Calculations with PET-OMat-S+D3(BJ) in UPET determine the mean nearest-neighbour distance of 12 crystals of four elements, one at a time, until one comes to 2.265 Å, within 0.030 Å. Below, each candidate is listed with its known mean atomic mass.

| candidate | mean atomic mass (u) |
|---|---|
| BiSbTe2Se (Pm) | 132.98 |
| Zn2AlGa3O8 (R-3m) | 35.35 |
| Bi4AsTe4Cl (C2/m) | 145.67 |
| Al4GaAs4P (R3m) | 50.83 |
| AlGaCu2S4 (I-4) | 44.00 |
| ScAlIn2N4 (R3m) | 44.70 |
| Ga5InSe4S2 (Cm) | 70.29 |
| Cu2ZnSnSe4 (I-4) | 78.38 |
| Cd5PbTeSe5 (Cm) | 107.64 |
| Al2GaInP4 (R3m) | 45.30 |
| Al3InSb2P2 (Cm) | 62.65 |
| ZnAgPS4 (I-4) | 47.49 |

Earlier data on crystals of four elements show that the mean nearest-neighbour distance is mostly larger where the mean atomic mass is higher. This holds for crystals of four elements and directs the search.

Bi4AsTe4Cl comes first and gives a mean nearest-neighbour distance of 3.028 Å. Too high, so the search moves to a lower mean atomic mass. Al4GaAs4P, with 50.83 u, gives 2.425 Å. With the value too high, the next candidate is Zn2AlGa3O8, with a lower mean atomic mass (35.35 u). It yields 1.961 Å. A straight line through the last two results puts the target at a mean atomic mass of about 45.49 u. Al2GaInP4 comes nearest among those left, at 45.30 u, and gives 2.375 Å. A linear estimate from the last two results gives a mean atomic mass of about 42.66 u. Of the remaining candidates, AlGaCu2S4 (44.00 u) is closest. It yields 2.269 Å. This is the crystal sought. The search took five runs.